Which of 11 films with (111) faces has a surface energy of 1.3 J/m², within 0.1 J/m²? The surface energy is calculated with PET-OMat-S in UPET 0.3.1 for one candidate at a time. The table below lists the mean nearest-neighbour distance of every candidate, taken from earlier calculations.

```
candidate,crystal structure,film,mean nearest-neighbour distance (Å)
Co3Ag(111),Cu3Au type,6.4 Å,2.4616
Ag(111),fcc,9.6 Å,2.9225
Sn(111),fcc,13.9 Å,3.2946
FeCo3(111),Cu3Au type,8.0 Å,2.4643
Na2Te(111),antifluorite,8.4 Å,3.1267
CoSi2(111),fluorite,12.3 Å,2.3077
MgAg3(111),Cu3Au type,4.7 Å,2.9085
AgSn2(111),fluorite,3.9 Å,2.8926
Pd(111),fcc,11.2 Å,2.7819
Ir2P(111),antifluorite,19.4 Å,2.4057
Cu3Pt(111),Cu3Au type,4.2 Å,2.5595
```

Among films with (111) faces, a larger mean nearest-neighbour distance mostly goes with a lower surface energy, according to earlier results. The search uses this.

The search begins with Ag(111), which gives 0.7 J/m². That is too low. Next comes a crystal with a smaller mean nearest-neighbour distance: Cu3Pt(111), at 2.5595 Å. It gives 1.5 J/m². Too high. Next is Pd(111), with the larger mean nearest-neighbour distance of 2.7819 Å, giving 1.3 J/m². This crystal is the one sought. Search complete.